This search looked for a crystal among 12 crystals that contain germanium whose minimum direct gap was 0.92 eV to within 0.10 eV. Each candidate was calculated separately with TPSS in VASP 6.6.1. Structural relaxation had been done earlier with rev-vdW-DF2, and those structures were used as input.

For each candidate, the mean atomic mass was known beforehand:

```
candidate          mean atomic mass (u)
GeSn3O4 (I4mm)                       62
GeBiSb3Te7 (P3m1)                   128
GeSnSeS (Pmc2_1)                     76
GeS (Cmcm)                           52
Ge2BiSb3S8 (R3m)                     70
MgTi2GeO6 (R3)                       29
MgHf2GeO6 (R3)                       55
GeS (Pnma)                           52
GeS (wurtzite)                       52
MgSi2GeO6 (R3)                       25
Ge2Sb2Te5 (P-3m1)                   114
YGeSb3Te7 (P3m1)                    118
```

Candidates were picked using a trend seen in earlier results for crystals that contain germanium, where those with a higher mean atomic mass mostly showed a smaller minimum direct gap.

1. For the first candidate, Ge2Sb2Te5, the calculated minimum direct gap was 0.37 eV.
2. The value was too low. The search moved to a lower mean atomic mass with GeSnSeS (76 u), which gave 0.87 eV.

The tolerance was met with this crystal, and the search ended.